For PbTeO3 (P2_1/m), the strain along [010] under uniaxial stress is sought at which the effective hole mass comes to 2.55 mₑ, with a tolerance of 0.10 mₑ. The runs are r2SCAN+rVV10 calculations performed in VASP 6.6.1. Runs can be performed at -2, -1, 0 and +1 % and at no other settings.

At 0 %, the first calculation yields 2.28 mₑ. The value falls short of the target. Since one run does not indicate the direction of change, a second calculation is made at +1 %. It gives 2.92 mₑ. Neither 0 % nor +1 % gives a result within the tolerance, although they are neighbouring settings and the target, 2.55 mₑ, lies between their results. The closest result is 2.28 mₑ, for 0 %. A linear estimate places the target at about +0.4 %.